For ZrTi7N8 (C2/m), the biaxial strain in the (001) plane is adjusted until the calculated volume per atom lies within 0.01 Å³ of 9.74 Å³. All runs use PBEsol in Quantum ESPRESSO. Runs can be performed at -1, -0.5, 0, +0.5 and +1 %, and at no other setting.

At 0 % the calculation yields 9.63 Å³. Present result: too low. Relevant relation: stretching a crystal usually gives it more volume. Next setting: +0.5 %. Result at +0.5 %: 9.70 Å³. From the last two runs a linear estimate gives about +0.79 %, so the next run is at +1 %, the nearest setting to it. It returns 9.76 Å³. The search ends without a setting within the tolerance. The neighbouring settings +0.5 % and +1 % give results on either side of 9.74 Å³. The nearest result is that of +1 %, 9.76 Å³. A straight line between the two results gives the target at approximately +0.83 %.